# Selection of crystals of space group I-4m2 by maximum zone-centre phonon frequency without LO shift

Among 8 crystals of space group I-4m2, a crystal with a maximum zone-centre phonon frequency without LO shift of 450.94 cm⁻¹ within 10.00 cm⁻¹ is sought. The maximum zone-centre phonon frequency without LO shift is obtained for one candidate after another from PBEsol calculations in SIESTA. Known values of the mean atomic mass for the candidates are as follows.

| candidate | mean atomic mass (u) |
|---|---|
| KInF4 | 38.32 |
| PdPtSi | 109.86 |
| NbAlO4 | 30.65 |
| In3As2P | 87.55 |
| HfTiO4 | 48.39 |
| LiZnInS2 | 50.25 |
| AlGa2Sb3 | 88.62 |
| Mg2Cd3TeS4 | 64.17 |

For crystals of space group I-4m2, earlier results indicate that the maximum zone-centre phonon frequency without LO shift is mostly lower where the mean atomic mass is higher. This trend is used to select the next candidate.

For HfTiO4, the first candidate, the calculated maximum zone-centre phonon frequency without LO shift is 690.01 cm⁻¹. The result lies above the target, so AlGa2Sb3 is taken next because of its higher mean atomic mass of 88.62 u. It gives 331.11 cm⁻¹. With the result too low, a candidate with a lower mean atomic mass is selected, namely Mg2Cd3TeS4 at 64.17 u. It yields 361.60 cm⁻¹. To raise the result, the next crystal has a lower mean atomic mass: LiZnInS2, at 50.25 u. Its calculation gives 453.44 cm⁻¹. This is the crystal that was sought, and the search ends.